### Finding a crystal with a given ionisation energy among films with (11-20) faces that contain selenium

The task is to find which of 12 films with (11-20) faces that contain selenium has an ionisation energy of 5.75 eV, within 0.06 eV. For this, the ionisation energy of one candidate after another is calculated with r2SCAN, using VASP 6.6.1. The structures were not relaxed in these calculations. They had already been relaxed with PBEsol.

For each candidate, the band gap has been calculated before. The values are as follows.

| candidate | crystal structure | film | band gap (eV) |
|---|---|---|---|
| Y6Sc3Al3Se4O14(11-20) | – | 8 Å, Se at the surface | 2.93 |
| MgHgTeSe(11-20) | R3m | 4.4 Å | 2.19 |
| GeSe(11-20) | R3m | 21.5 Å | 0.52 |
| MgCdSeS(11-20) | – | 8 Å, Se at the surface | 2.55 |
| Sn2TeSe(11-20) | R-3m | 8.7 Å | 0.73 |
| Cd2TeSe(11-20) | P3m1 | 8.9 Å | 1.97 |
| GeSb2Se4(11-20) | R-3m | 3.8 Å | 1.48 |
| Mg2SeS(11-20) | R-3m | 9.4 Å | 1.66 |
| SnPbSeS(11-20) | P3m1 | 4.1 Å | 1.68 |
| HgSe(11-20) | wurtzite | 10.9 Å | 0.77 |
| CdPbSeS(11-20) | R3m | 8.0 Å | 1.89 |
| Mg5SeS4(11-20) | R3m | 6.0 Å | 3.48 |

Earlier results for films with (11-20) faces that contain selenium show that those with a larger band gap mostly have a higher ionisation energy. This is used to guide the choice of the next candidate.

The search is started with HgSe(11-20). Its ionisation energy comes out as 5.56 eV.

This result is too low, so a crystal with a larger band gap is chosen next: GeSb2Se4(11-20), whose band gap is 1.48 eV. It gives 5.44 eV.

The rule of thumb does not hold for GeSb2Se4(11-20): its result has moved away from the target. Other factors besides band gap must play a part, and the search is continued. A larger band gap should bring the value up, so CdPbSeS(11-20) is chosen, with 1.89 eV. Its result is 5.15 eV.

For CdPbSeS(11-20), the result moved away from the target rather than towards it. It can be seen that band gap is not the only thing that matters. The search is therefore carried on. A larger band gap should bring the value up, so MgCdSeS(11-20) is chosen, with 2.55 eV. Its result is 6.26 eV.

If a straight line is drawn through the last two results, the target is expected at a band gap of about 2.25 eV. The closest candidate left is MgHgTeSe(11-20) (2.19 eV), for which 5.78 eV is obtained.

Since the result is close enough to the target, 5.75 eV, this crystal is taken as the answer.